**Finding a wanted Debye temperature among crystals with the cubic Laves structure**

Among 14 crystals with the cubic Laves structure, I wanted to find one with a Debye temperature of 304 K, allowing 6 K. Rather than calculating all of them, I computed the Debye temperature with PET-OMAD-S in UPET 0.3.1 for one candidate after another.

The table below gives the mean atomic mass of every candidate, which was known before the search began.

| candidate | mean atomic mass (u) |
|---|---|
| LuNi2 | 97.5 |
| YRh2 | 98.2 |
| NbW2 | 153.5 |
| MgW2 | 130.7 |
| SrAl2 | 47.2 |
| BaPt2 | 175.8 |
| LaAl2 | 64.3 |
| MgAl2 | 26.1 |
| ScPt2 | 145.0 |
| CaAl2 | 31.3 |
| LaNi2 | 85.4 |
| V2W | 95.2 |
| KBi2 | 152.4 |
| ZrW2 | 153.0 |

In earlier results for crystals with the cubic Laves structure, the mean atomic mass and the Debye temperature have mostly moved in opposite directions, a higher mean atomic mass going with a lower Debye temperature. I follow this trend in picking the next candidate.

I began with KBi2, for which the Debye temperature comes out as 131 K.

Too low. The next choice is therefore SrAl2, with a lower mean atomic mass of 47.2 u. Its result is 375 K.

From the last two results, a linear estimate gives a mean atomic mass of about 77.8 u for the target. The candidate left with the closest mean atomic mass is LaNi2 (85.4 u), and it gives 237 K.

On a linear estimate, the target corresponds to a mean atomic mass of about 66.9 u. Among the candidates not yet tried, LaAl2 is closest with 64.3 u. Its result is 301 K.

With this, I have found the crystal sought. The search took four runs.